A target minimum direct gap among crystals that contain zinc

The question here is which of 9 crystals that contain zinc has a minimum direct gap of 0.5 eV, within 0.1 eV. We calculate the minimum direct gap for one candidate at a time, using revTPSS in VASP. We took the structures as relaxed with r2SCAN and did not relax them again. We start from the known mean atomic mass of each candidate, listed here.

```
candidate             mean atomic mass (u)
Ca3ZnO4 (Cmmm)                       31.20
VZnAsO6 (Cm)                         31.92
Mg5ZnO6 (P4/mmm)                     23.57
ZnPt3O6 (Cmmm)                       74.66
Sr3ZnO4 (Cmmm)                       49.03
ZnSnAsP (I2_12_12_1)                 72.50
Mg3ZnO4 (Cmmm)                       25.29
K4ZnAsP (R3m)                        46.81
Mg5Zn3Se4S4 (Cm)                     47.61
```

In crystals that contain zinc, as earlier results show, the minimum direct gap mostly decreases as the mean atomic mass becomes higher. This served as our guide in the search. We start with Ca3ZnO4, which gives 3.0 eV. Too high, so we move to a higher mean atomic mass. The candidate ZnSnAsP has 72.50 u and gives 0.5 eV. This crystal therefore meets the requirement, which completes the search after two runs.